At which thickness of a film with (001) faces does the mean nearest-neighbour distance of Ag (fcc) come to 2.851 Å, within 0.001 Å? This is determined here by calculations with EAM, carried out in LAMMPS. Only the settings 6.1, 8.1, 10.1 and 12.2 Å were available for the runs.

At 10.1 Å, the first calculation gives a value of 2.863 Å. The first value lies above the target, but with only one point the direction is unclear. A second run at 6.1 Å gives 2.851 Å. That value is close enough to the target of 2.851 Å, and no further runs are needed.